Calculations with PBE in GPAW are used to find, among 10 films that contain oxygen, one with an electron affinity of 4.77 eV within 0.08 eV. Each calculation treats a single candidate. The geometries on which these values rest were obtained by relaxation with r2SCAN. The band gap of each candidate is known from earlier calculations and is listed in the following table.

| candidate | crystal structure | film | band gap (eV) |
|---|---|---|---|
| Cd2Sn3O8(110) | C2/m | 10.9 Å | 1.00 |
| GeO2(101) | rutile | 12.1 Å | 1.69 |
| HfSnO4(100) | C2/m | 5.3 Å | 1.61 |
| YVO4(001) | I4_1/a | 11.1 Å | 2.62 |
| TaNO(001) | P2_1/c | 7.7 Å | 1.86 |
| NaIO4(001) | I4_1/a | 14.7 Å | 2.41 |
| ZrHfO4(100) | Cmmm | 13.7 Å | 3.71 |
| ScTaO4(100) | I-4m2 | 7.8 Å | 3.38 |
| TiO2(10-11) | P6_222 | 3.9 Å | 2.58 |
| AlAgO2(010) | Pna2_1 | 10.3 Å | 0.82 |

In earlier results for films that contain oxygen, the band gap and the electron affinity mostly move in opposite directions, a larger band gap corresponding to a smaller electron affinity. This trend directs the search. Starting with YVO4(001), one obtains 4.60 eV. Since the value is too low, the search moves to a smaller band gap and takes TiO2(10-11) (2.58 eV), which yields 4.71 eV. The crystal sought has thereby been found, after two runs in total.